Goal: a band gap of 0.86 eV, within 0.20 eV, among 12 crystals that contain germanium. Candidates are calculated singly with mBJ in VASP. The crystal structures had been relaxed with PBEsol before these calculations. Known values of the mean atomic mass for the candidates are listed here.

```
candidate   structure  mean atomic mass (u)
ScTaSiGeO8      I-4m2                 37.88
ZnSi2GeO6          R3                 29.02
GeSnO4         Pmn2_1                 42.56
Si3Ge2SnN8         C2                 32.88
Si2Ge3SnN8         C2                 36.06
SiGe11             Cm                 68.92
MgAg2GeS4         I-4                 55.11
HfSi2GeO8       I-4m2                 36.27
Ge6Te2Se3S         Pm                 80.00
Na2MgGeO4        C2/m                 25.86
Mg2SiGeO6          R3                 24.53
ZnGeO3            R3c                 37.20
```

Among crystals that contain germanium, a higher mean atomic mass mostly goes with a smaller band gap, as earlier results show. The search uses this to pick candidates.

1. We start with HfSi2GeO8 and obtain 3.09 eV.
2. The value exceeds the target. A crystal with a higher mean atomic mass is next, MgAg2GeS4 with 55.11 u, and it gives 2.23 eV.
3. Above the target: the next choice is SiGe11, with a higher mean atomic mass of 68.92 u, giving 0.85 eV.

The match is within the tolerance, so the search over crystals is complete.